The share of In replaced by Sc that brings the formation energy of AlGa4In3As8 (Pm) to -0.413 eV/atom ± 0.010 eV/atom is sought, using r2SCAN in VASP. Runs are possible only at 0, 33.3, 66.7 and 100 %.

Run 1 is at 100 %: -0.646 eV/atom. The opening run at the end of the available range fell short of the target. With one side excluded, 66.7 % is tried next. It gives -0.564 eV/atom. A linear estimate from the last two runs puts the target at about 5 %. The run at 0 %, the closest setting, gives -0.418 eV/atom. With this result inside the tolerance, the search ends. It took three runs.